Locating a wanted change in volume per atom among point defects in crystals that contain mercury

Calculations with PBEsol in the unnamed plane-wave code are used to search 15 point defects in crystals that contain mercury for one whose change in volume per atom comes to 1.805 %, allowing a deviation of 0.100 %, with one candidate calculated at a time.

Earlier calculations have already provided the distance to the site's neighbours for every candidate, and these values are collected below.

\begin{tabular}{lrrr}
\hline
candidate & crystal structure & defect & mean distance to neighbours (Å) \\
\hline
CuAgHgSnS4 & I-4 & In-doped, cell of 32 atoms & 2.47 \\
Cu2HgSnTe4 & I-42m & Na-doped, cell of 32 atoms & 2.92 \\
Li4MgHg2Ge & R3m & Al-doped, cell of 32 atoms & 2.80 \\
HgTe & zinc blende & I-doped, cell of 32 atoms & 3.11 \\
Ag2HgGeTe3S & Cm & Cl-doped, cell of 32 atoms & 2.61 \\
AlCuHg2S4 & I-4 & Bi-doped, cell of 40 atoms & 2.75 \\
Mg2Hg2TeSe3 & R3m & P-doped, cell of 32 atoms & 2.47 \\
MgCdHgTe3 & P3m1 & Sb-doped, cell of 48 atoms & 2.76 \\
Cd3Hg3Te4Se2 & P3m1 & In-doped, cell of 36 atoms & 2.79 \\
CuAgHgSiSe4 & I-4 & Ga-doped, cell of 32 atoms & 2.59 \\
Ag2HgSiTe2Se2 & C2 & Cu-doped, cell of 32 atoms & 2.53 \\
CdHgSeS & Pmm2 & P-doped, cell of 32 atoms & 2.46 \\
InHgPSe & R3m & 7.69\% Ga & 2.41 \\
ZnHgS2 & P6\_3mc & Se-doped, cell of 32 atoms & 2.50 \\
Cd5HgSeS5 & P31m & 20\% As & 2.57 \\
\hline
\end{tabular}

Earlier results for point defects in crystals that contain mercury show that those with a larger distance to the site's neighbours mostly have a larger change in volume per atom, and this trend guides the choice of candidates. The first crystal calculated is Na-doped Cu2HgSnTe4, which gives 0.454 %. Because the value is below the target, I-doped HgTe is tried next, since its distance to the site's neighbours of 3.11 Å is larger. It returns 1.805 %. This is accordingly the crystal that the search set out to find.